**Searching crystals of the CdI2 type for a given maximum zone-centre phonon frequency without LO shift**

Which of 10 crystals of the CdI2 type has a maximum zone-centre phonon frequency without LO shift of 362.14 cm⁻¹, within 20.00 cm⁻¹? To answer this, the candidates are calculated one at a time with SevenNet-l3i5 in SevenNet 0.13.0. For each candidate, the mean nearest-neighbour distance is already known from earlier calculations. The following table gives these values.

```
candidate  mean nearest-neighbour distance (Å)
Ni2Pd                                   2.5164
V2C                                     2.0243
PdPt2                                   2.8046
Al2Re                                   2.5939
Mn2Pd                                   2.4466
Ta2C                                    2.1948
Al2Si                                   2.7717
Al2Co                                   2.4543
Nb2C                                    2.2084
AuPt2                                   2.8054
```

Among crystals of the CdI2 type, the mean nearest-neighbour distance and the maximum zone-centre phonon frequency without LO shift mostly move in opposite directions. So a larger mean nearest-neighbour distance points to a lower maximum zone-centre phonon frequency without LO shift. This guides the next choice.

The search starts with Al2Si. It gives 282.54 cm⁻¹. This lies below the target. A crystal with a smaller mean nearest-neighbour distance is tried next: Al2Re, at 2.5939 Å. The result is 377.39 cm⁻¹. This is the crystal that was looked for. The search ends here.